**Selection from films with (11-20) faces by surface energy**

Which of 12 films with (11-20) faces has a surface energy of 0.761 J/m², within 0.100 J/m², is examined here with r2SCAN in VASP, the surface energy being calculated for one candidate at a time. As a starting point, the mean nearest-neighbour distance of each candidate, as determined in earlier calculations, is shown below.

| candidate | crystal structure | film | mean nearest-neighbour distance (Å) |
|---|---|---|---|
| PbSbAsO6(11-20) | P312 | 7.8 Å | 1.89 |
| Al2GaN3(11-20) | P-3m1 | 7.3 Å | 1.96 |
| Mg2PCl(11-20) | P-6m2 | 9.0 Å | 2.57 |
| PbS(11-20) | P6_3mc | 8.2 Å | 2.68 |
| LuZnCuAs2(11-20) | P3m1 | 4.0 Å | 2.48 |
| NbAlN2(11-20) | R-3m | 7.2 Å | 2.00 |
| Cs2PtC2(11-20) | P-3m1 | 8.6 Å | 2.15 |
| In2SbAs(11-20) | P3m1 | 6.7 Å | 2.68 |
| KBiS2(11-20) | R-3m | 8.3 Å | 2.72 |
| ZnHgTeSe(11-20) | P3m1 | 6.5 Å | 2.51 |
| La2SO2(11-20) | P-3m1 | 8.0 Å | 2.42 |
| Tl3AsSe3(11-20) | R3m | 14.7 Å | 2.69 |

For films with (11-20) faces, it is known from earlier results that the surface energy is mostly lower where the mean nearest-neighbour distance is larger. This relation served as a guide in the search.

Calculation of In2SbAs(11-20) as the first candidate yields 0.437 J/m².

To raise the result, a crystal with a smaller mean nearest-neighbour distance is selected: Mg2PCl(11-20) (2.57 Å). Its calculation yields 0.239 J/m².

Against the expected trend, Mg2PCl(11-20) gives a value further from the target. Evidently the mean nearest-neighbour distance is not the sole factor, and further candidates are examined. To raise the result, a crystal with a smaller mean nearest-neighbour distance is selected: La2SO2(11-20) (2.42 Å). Its calculation yields 0.985 J/m².

A straight line through the last two results places the target at a mean nearest-neighbour distance of about 2.47 Å. Of the remaining candidates, LuZnCuAs2(11-20) comes nearest (2.48 Å) and gives 0.772 J/m².

This crystal is therefore the one that was sought, and the search was concluded after four runs.